### Searching films with (010) faces for a target ionisation energy

Using PBE in CP2K 2026.2, we calculated the ionisation energy for one candidate at a time in order to find which of 14 films with (010) faces reaches 4.46 eV within 0.10 eV. The geometries were taken from earlier relaxations performed with PBEsol. Prior calculations have established the band gap of all the candidates, and we summarise them as follows.

```
candidate,crystal structure,film,band gap (eV)
ZrHfO4(010),P2_1/m,5.2 Å,3.073
Al5InN6(010),C2/m,13.3 Å,0.416
Si2As2O(010),Cmc2_1,12.6 Å,0.544
Si3GeC(010),Cm,3.5 Å,0.873
Hg2SeS(010),Cm,10.6 Å,0.740
GeSnN2(010),Ima2,11.5 Å,0.661
HfSnO4(010),Cmmm,6.8 Å,2.587
AlIn2N3(010),Imm2,10.2 Å,0.706
Pt2TeSe2S(010),Cm,3.8 Å,0.573
Li4BrCl3(010),C2/m,9.1 Å,4.742
Cs2HfS3(010),P2_1/m,7.7 Å,2.566
TaVCdO6(010),Cm,5.5 Å,1.986
Si2Ge3Sn(010),Imm2,"12.1 Å, H-capped",0.688
Ga2AsN(010),Cm,16.0 Å,1.043
```

Earlier data for films with (010) faces suggest that the band gap and the ionisation energy vary together: where the band gap is larger, the ionisation energy is mostly higher as well. The choice of candidates followed this pattern.

Si2As2O(010) was calculated first, with an ionisation energy of 5.11 eV. Since the value was too high, Al5InN6(010) was calculated next, its band gap of 0.416 eV being smaller. The result was 4.49 eV. This crystal thus satisfies the target of 4.46 eV and concludes the search.